Identifying a crystal with a given minimum direct gap among crystals that contain silver

To determine which of 11 crystals that contain silver has a minimum direct gap of 2.942 eV (tolerance 0.040 eV), successive GFN1-xTB calculations were performed in tblite, one candidate at a time. Prior calculations have established the volume per atom of all the candidates, and we summarise them as follows.

```
candidate	structure	volume per atom (Å³)
Ag5Br4F	I4/mmm	24.584
AgCl	wurtzite	27.683
Ag3BrCl2	Immm	22.852
NaAg3I4	P-43m	36.927
CuAgHgI4	P222	36.300
NaAg4I5	C2/m	29.204
Cu3AgBr4	P-43m	26.087
NaAg4Br5	C2/m	24.696
CdAg6Cl8	Fm-3m	22.465
NaAg3Cl4	P-43m	26.834
MgAg6Cl8	Fm-3m	22.173
```

Earlier data for crystals that contain silver suggest that the volume per atom and the minimum direct gap vary together: where the volume per atom is larger, the minimum direct gap is mostly larger as well. The choice of candidates followed this pattern.

We began with CdAg6Cl8, for which the minimum direct gap was calculated to be 2.094 eV. Since the value was too low, CuAgHgI4 was calculated next, its volume per atom of 36.300 Å³ being larger. The result was 2.944 eV. As the value lies within the tolerance, this is the crystal sought, found after two runs.